Setting share of O replaced by P so that BeO (wurtzite) has the wanted lattice parameter c

At which share of O replaced by P does the lattice parameter c of BeO (wurtzite) reach 4.3731 Å, within 0.0060 Å? We answer this with r2SCAN calculations in the unnamed code. The settings available for the runs are 0, 2.78, 4.17 and 6.25 %, and no others.

First setting: 2.78 %. Result: 4.4250 Å. Since the value is too high and one run cannot tell the direction, we also run at 4.17 %. The result is 4.4537 Å. A straight line through the last two runs reaches the target at about 0.3 %. The nearest available setting is 0 %, which gives 4.3699 Å. The value lies within the tolerance of the target, so no further runs are needed.